Search over isotropic strain for a target minimum direct gap in C (diamond)

The task for C (diamond) is to find the isotropic strain that brings its minimum direct gap to 5.54 eV, within 0.02 eV, using LDA calculations in the unnamed plane-wave code. Available settings for the runs: -2.5, -2, -1.5, -1, -0.5, 0, +0.5, +1, +1.5, +2, +2.5 and +3 %, and no others.

First run at 0 %: 5.62 eV. Above target so far. To find out which way to go, the next run is at +2 % and gives 5.46 eV. Drawing a straight line through the two latest results puts the target at about +1.00 %, so +1 % is used as the nearest available setting. Result: 5.54 eV. That is within tolerance, so the search stops here.